**Locating a crystal with a specified basal-plane lattice thermal conductivity at 300 K among crystals of space group I-4m2 that contain sulfur**

Among 12 crystals of space group I-4m2 that contain sulfur, we look for one whose basal-plane lattice thermal conductivity at 300 K lies within 0.5 W/(m K) of 19.0 W/(m K). The calculations use VASP 6.6.1 at the PBEsol level, one candidate at a time.

The candidates and their Debye temperature, as found in earlier calculations, are as follows.

| candidate | elastic Debye temperature (K) |
|---|---|
| Hg3TeS2 | 144.7 |
| Zn3SeS2 | 321.5 |
| Mg3Te2S | 210.1 |
| MgHg2S3 | 192.4 |
| Mg2Zn3SeS4 | 306.9 |
| Zn2CdS3 | 296.6 |
| In2CuAsS2 | 257.4 |
| Mg3SeS2 | 303.6 |
| Cd3SeS2 | 204.4 |
| Cd3Te2S | 172.9 |
| Mg2CdS3 | 283.2 |
| MgZn2Se2S | 276.0 |

Among crystals of space group I-4m2 that contain sulfur, a higher Debye temperature has mostly gone with a higher basal-plane lattice thermal conductivity at 300 K in earlier results. The search uses this to decide which candidate to try. For the first candidate, Zn2CdS3, the result is 14.5 W/(m K). The result lies below the target. We therefore move to a higher Debye temperature and try Zn3SeS2 (321.5 K), which gives 19.0 W/(m K). This is the crystal the search was looking for, so it ends here.